Search for Ta (bcc): at what biaxial strain in the (111) plane is the volume per atom equal to 18.258 Å³, within 0.020 Å³? Each run is a PET-MAD-S 1.6 calculation in UPET. Runs are available only at -0.5, 0, +0.5 and +1 %.

Starting at 0 % gives 18.128 Å³. The value is too low, and stretching a crystal usually gives it more volume. So +0.5 % comes next. It gives 18.215 Å³. Still short of the target, in the right direction. The next run is at +1 %, giving 18.305 Å³. Result: no setting found. The target, 18.258 Å³, sits between the values for the neighbouring settings +0.5 % and +1 %. +0.5 % is nearest with 18.215 Å³. A linear estimate places 18.258 Å³ at about +0.74 %.